Which of 11 crystals of space group Pnma has a maximum zone-centre phonon frequency without LO shift of 295.22 cm⁻¹ within 10.00 cm⁻¹? To answer this, candidates were calculated one after another using HSE06 as implemented in the unnamed plane-wave code.

For reference, the values of volume per atom obtained in earlier calculations are summarised below for all candidates.

| candidate | volume per atom (Å³) |
|---|---|
| PtSi | 14.92 |
| NiGe | 13.17 |
| CsSrBr3 | 40.42 |
| RuSi | 13.21 |
| SnS | 25.33 |
| TiSi | 14.56 |
| CsBaBr3 | 42.61 |
| LaLuO3 | 14.67 |
| CsGeBr3 | 35.59 |
| LaLuS3 | 24.43 |
| CsPbBr3 | 39.59 |

For crystals of space group Pnma, earlier calculations indicate that the maximum zone-centre phonon frequency without LO shift is mostly lower where the volume per atom is larger. This relation informed the order in which candidates were examined.

1. For LaLuS3, taken first, the result is 347.57 cm⁻¹.
2. Being above the target, this result points to a larger volume per atom. SnS, with 25.33 Å³, was therefore calculated next and gives 299.37 cm⁻¹.

Its value matches the target of 295.22 cm⁻¹ within the tolerance, so this is the crystal being looked for.